A band gap of 1.910 eV, within 0.050 eV, was sought for SrH2 (fluorite) by varying the thickness of a film with (111) faces. All runs were performed with PBEsol in VASP. Relaxation of the crystal structures had been carried out with PBE before these calculations. Calculations can be performed only at the following settings: 6.8, 10.2, 13.5 and 16.9 Å.

The search was begun at 16.9 Å, where 0.983 eV was obtained. Since the first run, at the outermost setting, gave too low a value, only one direction was left open. Accordingly, 13.5 Å was examined next, and 1.144 eV was obtained. Since the last step approached the target without reaching it, the setting was moved further, to 10.2 Å, yielding 1.407 eV. The change was in the correct direction but insufficient. A run at 6.8 Å, further along, gave 1.943 eV. The search was concluded at 6.8 Å, where 1.943 eV meets the target, after four runs.

All runs are summarized below in chronological order.

| thickness (Å) | band gap (eV) |
|---|---|
| 16.9 | 0.983 |
| 13.5 | 1.144 |
| 10.2 | 1.407 |
| 6.8 | 1.943 |